Finding the biaxial strain in the (001) plane at which SiO2 (I-42d) reaches a target minimum direct gap

This search varies the biaxial strain in the (001) plane for SiO2 (I-42d) until its minimum direct gap comes within 0.01 eV of 5.81 eV. Each run uses PBE in GPAW. These calculations use structures relaxed earlier with r2SCAN. Runs are possible only at 0, +0.75, +1.5 and +2.25 %.

Starting at 0 %, the calculation returns 5.94 eV.
The opening run takes an extreme setting. Its value comes out too high, so only the settings on one side stay in play. Next is +0.75 %, which gives 5.89 eV.
A linear estimate places the target at about +1.95 %. Since +2.25 % is the nearest available setting, the next run uses it and gives 5.81 eV.
This lies within the tolerance, so the search ends after three runs.

This table collects the runs described above and keeps their original order.

```
strain (%)  minimum direct gap (eV)
0                              5.94
0.75                           5.89
2.25                           5.81
```